# Screening point defects in crystals that contain tin for a chosen change in volume per atom

The question is which of 13 point defects in crystals that contain tin has a change in volume per atom of −0.99 %. A tolerance of 0.10 % is allowed. Each candidate is calculated one at a time with PBE+D3(BJ) in VASP.

The distances to the site's neighbours below are taken from earlier calculations, one per candidate.

```
candidate   crystal structure                                                                defect  mean distance to neighbours (Å)
NbSn2S6                 P-3m1                                                              12.5% In                            2.584
Sn5Se3S7                 P3m1                                                              4.76% As                            2.699
Sn5Se9S                  P3m1                                            Cl-doped, cell of 45 atoms                            2.814
PtSn2Se2S4               P3m1                                                                25% Sb                            2.616
HfSnTe2S2                P3m1  Ga-doped, −0.5% biaxial strain in the (0001) plane, cell of 24 atoms                            2.677
PtSn3Se2S6                 Cm                                            Cl-doped, cell of 24 atoms                            2.729
Sn4Se7S                  P3m1                                            As-doped, cell of 36 atoms                            2.710
SnPbO2                 P4/nmm                      6.25% N, +1.6% biaxial strain in the (001) plane                            2.296
PtSnS4                   P2/m                                            Te-doped, cell of 24 atoms                            2.800
ZrSnSeS3                 P3m1                                            Cl-doped, cell of 24 atoms                            2.763
ZrHf2SnS8                P2/m                                            Ta-doped, cell of 24 atoms                            2.485
HfPtSnSe6                P3m1                                            Ti-doped, cell of 36 atoms                            2.581
HfTiSn2S8                P3m1                                            In-doped, cell of 36 atoms                            2.600
```

Among point defects in crystals that contain tin, a larger distance to the site's neighbours mostly goes with a larger change in volume per atom. Earlier results show this. We use it to pick the next candidate. The first candidate is Cl-doped ZrSnSeS3. Its change in volume per atom comes out as 0.84 %. The result lies above the target. So we move to a smaller distance to the site's neighbours. Ti-doped HfPtSnSe6, with 2.581 Å, gives −1.51 %. A straight line through the last two results puts the target at a distance to the site's neighbours of about 2.621 Å. Among those left, PtSn2Se2S4 with 25% Sb comes nearest, at 2.616 Å. It gives −0.29 %. The linear estimate from the last two results is a distance to the site's neighbours of about 2.596 Å. The closest remaining candidate is In-doped HfTiSn2S8, with 2.600 Å. Its result is −1.02 %. This crystal meets the target of −0.99 %. The search stops here.